Search over biaxial strain in its plane for a target mean nearest-neighbour distance in ZrTi2SnS8 (single layer)

The question for this part of the work was at what biaxial strain in its plane the mean nearest-neighbour distance of ZrTi2SnS8 (single layer) comes to 2.472 Å, within 0.001 Å. We answered it with PET-MAD-S 1.6 calculations in UPET. The set of settings we were able to run comprises 0, +1, +2 and +4 % and nothing else.

Our starting point was 0 %, where the calculation gave 2.460 Å.

The value obtained so far was too low, and since stretching a crystal usually moves its atoms apart, the search moved to +1 %, which gave 2.466 Å.

From a linear estimate based on the last two runs we expected the target at about +2.0 %, so we ran at +2 %, the closest setting available, and obtained 2.472 Å.

This lies within the tolerance, so the search ended here after three runs.